The question here is which of 14 crystals that contain lanthanum has a shear modulus of 26 GPa, within 2 GPa. The shear modulus is calculated one candidate at a time with PBE in VASP. From previous calculations, the formation energy is known for all of the candidates. These values are collected in the table.

```
candidate            formation energy (eV/atom)
LaO (rock salt)                          -2.863
La2AlRuO6 (P4/mmm)                       -2.640
BaLaGaO4 (I4mm)                          -2.628
Li2LaAl (Heusler)                        -0.189
Li2LaSn (Heusler)                        -0.495
NaLiLa2Se4 (P4/mmm)                      -1.673
LaTi2TaO8 (I-4m2)                        -2.987
LaZnSbO (P4/nmm)                         -1.765
LaYScAlO6 (R3)                           -3.394
LaNbSi2O8 (I-4m2)                        -2.794
NaCaLaCl6 (P312)                         -2.273
LaSc3 (Fm-3m)                             0.100
LaPd2Sn (P4/mmm)                         -0.660
Na2LaLuO4 (I-4m2)                        -2.771
```

For crystals that contain lanthanum, previous calculations suggest that a higher formation energy usually goes together with a smaller value of the shear modulus. The search made use of this trend.

Starting with LaSc3, the shear modulus comes out as 17 GPa. The value is too low. The next choice is therefore Li2LaSn, which has a lower formation energy of -0.495 eV/atom, and its result is 30 GPa. The last two results give a straight line. The target lies at a formation energy of about -0.312 eV/atom. Of the candidates left, Li2LaAl is closest (-0.189 eV/atom). It gives 25 GPa. This result is close enough to the target of 26 GPa, so the search ends with this crystal after three runs.